The aim is to find the biaxial strain in the (0001) plane at which SrPtTeO6 (P312) has a band gap of 2.51 eV, to within 0.01 eV. Each run uses PBEsol in CP2K 2026.2. The geometries come from an earlier relaxation with r2SCAN. Calculations are available only at -4.5, -3, -1.5 and 0 %.

Starting at 0 %, the calculation returns 2.24 eV. A value too low at the extreme setting leaves settings on one side only. Of these, -3 % comes next. Its result is 2.51 eV. The target was 2.51 eV. This result is within the tolerance, so no further run is needed.